This report covers a search among 9 crystals of space group P3m1 for an elastic constant C13 of 89.40 GPa within 2.00 GPa. Each candidate is calculated separately with PBE in the unnamed code.

For each candidate, the mean nearest-neighbour distance from earlier calculations is as follows.

| candidate | mean nearest-neighbour distance (Å) |
|---|---|
| CdZnS2 | 2.4108 |
| MgZn3O4 | 1.9967 |
| Zn2Cd2SeS3 | 2.4459 |
| Al2GaSb2As | 2.5853 |
| ScAl3Ga2N6 | 1.9338 |
| Al2InSbP2 | 2.4499 |
| AlIn2P3 | 2.4740 |
| Cd2SeS | 2.5973 |
| Si2Ge | 2.3932 |

In earlier results for crystals of space group P3m1, mean nearest-neighbour distances and elastic constants C13 mostly moved in opposite directions: a larger mean nearest-neighbour distance, a lower elastic constant C13. This trend guides the selection here.

The first candidate is Si2Ge. Its elastic constant C13 comes out as 32.09 GPa. This is too low, so a crystal with a smaller mean nearest-neighbour distance is next: ScAl3Ga2N6, with 1.9338 Å. It gives 96.33 GPa. By a linear estimate the target corresponds to a mean nearest-neighbour distance of about 1.9834 Å. The nearest remaining candidate, MgZn3O4 (1.9967 Å), gives 88.92 GPa. That matches the target of 89.40 GPa, so this crystal is the one sought. The search is complete after three runs.